A search among crystals of space group P-3m1 for a wanted value of minimum direct gap

The aim was to find, among 11 crystals of space group P-3m1, a crystal whose minimum direct gap is 2.12 eV to within 0.08 eV. Each candidate was calculated separately using PBEsol in FLEUR.

For guidance, the table gives the known mean atomic mass of every candidate.

| candidate | mean atomic mass (u) |
|---|---|
| Pb6SeS5 | 123.5 |
| CaMg2P2 | 30.1 |
| ScAlN2 | 25.0 |
| In2AuCl3 | 88.8 |
| CsAu3S2 | 131.3 |
| Ba2SrF6 | 52.9 |
| Y2InN3 | 55.8 |
| Sc2InN3 | 41.1 |
| CdPb2Se3 | 127.3 |
| Sr3P2 | 65.0 |
| AlGaCu2O4 | 36.0 |

The choice of the next candidate is guided by earlier results for crystals of space group P-3m1, in which a higher mean atomic mass mostly coincided with a smaller minimum direct gap.

Starting with CsAu3S2, the result is 1.91 eV. Too low, so CdPb2Se3 was next, as its mean atomic mass of 127.3 u is lower. The result was 0.42 eV. This result for CdPb2Se3 runs against the expected trend, so the mean atomic mass cannot be relied on entirely. Since the result is below the target, I chose a crystal with a lower mean atomic mass, namely In2AuCl3 (88.8 u), which gave 1.13 eV. A linear estimate from the last two points places the target near a mean atomic mass of 35.1 u. The closest remaining candidate is AlGaCu2O4, at 36.0 u, which yielded 2.10 eV. This crystal is therefore the one that was sought.